We search 9 crystals that contain selenium for a minimum direct gap of 0.428 eV, within 0.060 eV, calculating one candidate after another with PBEsol in GPAW.

The table shows the formation energy of every candidate, taken from earlier calculations.

```
candidate,structure,formation energy (eV/atom)
Ba4Se3O,Pm-3m,-1.973
MgGa2Se2S2,C2,-0.837
Zn2HgSe3,Imm2,-0.514
Ge4TeSeS2,Cm,-0.214
CdAg2SiSe2S2,C2,-0.382
Cd2PbSe3,I-4m2,-0.436
TaCu3Se4,P-43m,-0.480
K2SnSe3,P-1,-0.865
ZnGa2Se2S2,C2,-0.681
```

For crystals that contain selenium, earlier results point to a pattern: when the formation energy is higher, the minimum direct gap is mostly smaller. We choose candidates with that in mind.

1. For MgGa2Se2S2, the first candidate, the minimum direct gap is 2.238 eV.
2. Too high. We move to a higher formation energy and take Ge4TeSeS2, with -0.214 eV/atom, which gives 0.196 eV.
3. Fit a straight line to the last two results and the target falls at a formation energy of roughly -0.285 eV/atom. We take CdAg2SiSe2S2, with -0.382 eV/atom, and get 0.694 eV.

Look at the interval first. The rule and the results put the wanted formation energy between -0.382 eV/atom and -0.214 eV/atom. Then look at what is still untried: none of it lands in that interval. That leaves Ge4TeSeS2 as the closest result, at 0.196 eV, after three runs.